The aim was to find which of 12 crystals that contain magnesium had a longitudinal speed of sound of 9.048 km/s, within 0.200 km/s. The longitudinal speed of sound was calculated for one candidate at a time with MACE-MPA-0 in MACE.

Each candidate's mean nearest-neighbour distance, known from previous calculations, is shown in the table below.

| candidate | structure | mean nearest-neighbour distance (Å) |
|---|---|---|
| Ca2MgAs2H4O10 | P-1 | 1.570 |
| MgCdHg8Se10 | P3m1 | 2.699 |
| MgCd4Te5 | Imm2 | 2.856 |
| Mg2Zn2TeS3 | Amm2 | 2.451 |
| KMg2InS4 | I-42m | 2.559 |
| MgGeAs2 | I-42d | 2.517 |
| MgBeO2 | Cm | 1.750 |
| Mg3Si2GeAs6 | P31m | 2.426 |
| MgZn2Se3 | Imm2 | 2.508 |
| Mg3InB | Pm-3m | 2.488 |
| MgZn3Si4N8 | P1 | 1.834 |
| MgAl10In | C2/m | 2.856 |

Among crystals that contain magnesium, earlier results had shown that the longitudinal speed of sound was mostly lower where the mean nearest-neighbour distance was larger. The candidates were picked with this in mind.

The first candidate was MgZn3Si4N8, with a longitudinal speed of sound of 8.735 km/s. This was too low, so a crystal with a smaller mean nearest-neighbour distance came next: MgBeO2, whose mean nearest-neighbour distance was 1.750 Å. It gave 8.934 km/s. The crystal sought had been found, after two runs.